We have 8 crystals of space group P-3m1 and want one with a band gap of 2.078 eV, within 0.060 eV. The band gap is calculated for one candidate at a time, with PBEsol0 using PySCF. These calculations start from structures that had been relaxed with PBEsol, not with the method used for the values themselves.

We start from the mean atomic mass, which is known for all candidates. It is listed here:

<table>
<tr><th>candidate</th><th>mean atomic mass (u)</th></tr>
<tr><td>Al2GaN3</td><td>27.6</td></tr>
<tr><td>CdPb2Se3</td><td>127.3</td></tr>
<tr><td>ScGaCu2O4</td><td>38.2</td></tr>
<tr><td>SiC2</td><td>17.4</td></tr>
<tr><td>CaCd2As2</td><td>82.9</td></tr>
<tr><td>GaIn2N3</td><td>56.9</td></tr>
<tr><td>Sc2GaN3</td><td>33.6</td></tr>
<tr><td>Pb3SeS2</td><td>127.4</td></tr>
</table>

For crystals of space group P-3m1, a higher mean atomic mass has mostly gone together with a smaller band gap in earlier results. We use this to decide which candidate to try.

The first candidate is CdPb2Se3, with a band gap of 1.318 eV.

As the value falls short of the target, a crystal with a lower mean atomic mass is chosen next. This is CaCd2As2, at 82.9 u, and the result is 1.560 eV.

That is too low, so the next candidate should have a lower mean atomic mass: GaIn2N3, at 56.9 u. It gives 1.877 eV.

A straight line through the last two results puts the target at a mean atomic mass of about 40.4 u. Of the remaining candidates, ScGaCu2O4 comes nearest, with 38.2 u, and gives 2.745 eV.

After four runs, it is worth taking stock. The rule behind the search, together with the values computed so far, places the wanted mean atomic mass between 38.2 u and 56.9 u. None of the candidates left to try has a value in that interval, so the search stops at this point. Of the crystals computed, GaIn2N3 came closest, at 1.877 eV.